Matching a target band gap within a set of crystals that contain magnesium

We have 10 crystals that contain magnesium. We want one whose band gap is 2.5 eV, give or take 0.1 eV. The band gap comes from PBE calculations in CP2K, one crystal after another. The atomic positions and cells were first relaxed with r2SCAN. Each candidate has a known mean atomic mass, as follows:

```
candidate        structure  mean atomic mass (u)
MgZnO2               P-4m2                  30.4
LiMgAs        half-Heusler                  35.4
KMgBi               P4/nmm                  90.8
Mg3ZnO4               Pmmm                  25.3
MgSc2PbO6             Imm2                  41.7
Mg6WTeO12              R-3                  32.5
MgSiN2                R-3m                  20.1
Mg3Zn2Cd3Te8            Pm                  97.6
Y2Mg3As4             P-43m                  61.2
MgGeSnO5              Amm2                  37.0
```

In crystals that contain magnesium, mean atomic mass and band gap mostly move in opposite directions: a higher mean atomic mass goes with a smaller band gap. Earlier results show this, and we use it here. First candidate: MgZnO2. Result: 1.9 eV. Too low. We move to a lower mean atomic mass and pick MgSiN2, whose mean atomic mass is 20.1 u. This gives 4.3 eV. A straight line through the last two results puts the target at a mean atomic mass of about 27.8 u. Of the remaining candidates, Mg3ZnO4 comes nearest (25.3 u). It gives 3.0 eV. Result: no match. By the search rule and the data so far, the mean atomic mass should lie between 25.3 u and 30.4 u. The remaining candidates all fall outside this range. Closest result: Mg3ZnO4, with 3.0 eV.